Our target is a formation energy of -0.543 eV/atom, within 0.040 eV/atom, among 13 crystals of space group Cm. Candidates are calculated one at a time with r2SCAN+D3(BJ) in GPAW 26.7.0.

Earlier calculations give the volume per atom for every candidate, as summarised in the following table.

| candidate | volume per atom (Å³) |
|---|---|
| Ga4Se3S | 23.8 |
| HfSeS | 23.8 |
| Ga2TeSe | 27.4 |
| WMo3Se2S6 | 18.5 |
| Sb4Te5Se | 31.6 |
| GaIn5Se6 | 28.5 |
| In5BiSe9 | 26.2 |
| HfMoS4 | 19.6 |
| Bi4I3Br | 39.8 |
| Tl2Pt4Bi3I3 | 28.6 |
| ReWS4 | 17.8 |
| ReWMo2S8 | 17.8 |
| Ga2In2Se3S | 26.1 |

Earlier results for crystals of space group Cm show that those with a larger volume per atom mostly have a higher formation energy, and we use this to guide the choice among them.

For WMo3Se2S6, the first candidate, we obtain -0.976 eV/atom. To bring the result up, we pick a crystal with a larger volume per atom, namely Ga2In2Se3S (26.1 Å³), and obtain -0.686 eV/atom. A straight line through the last two results puts the target at a volume per atom of about 29.8 Å³. Of the candidates left, Tl2Pt4Bi3I3 comes nearest, with 28.6 Å³, and it gives -0.343 eV/atom. From a linear estimate based on the last two results, the target corresponds to a volume per atom near 27.1 Å³. The closest remaining candidate is Ga2TeSe (27.4 Å³), which yields -0.541 eV/atom. That result lies within the tolerance, which makes this crystal the one sought. The search took four runs in total.